For Mg2ZnCdO4 (P4/mmm), the biaxial strain in the (110) plane is sought at which the mean nearest-neighbour distance equals 2.2002 Å to within 0.0010 Å. The runs use PBEsol in GPAW 26.7.0. Calculations can be done at -2, -1, 0, +1 and +2 % and at no other setting.

Starting at +2 %, the result is 2.2040 Å. It is known that stretching a crystal usually moves its atoms apart. With the current value too high, the search continues at +1 %, which yields 2.2003 Å. This is within the tolerance, and the search ends.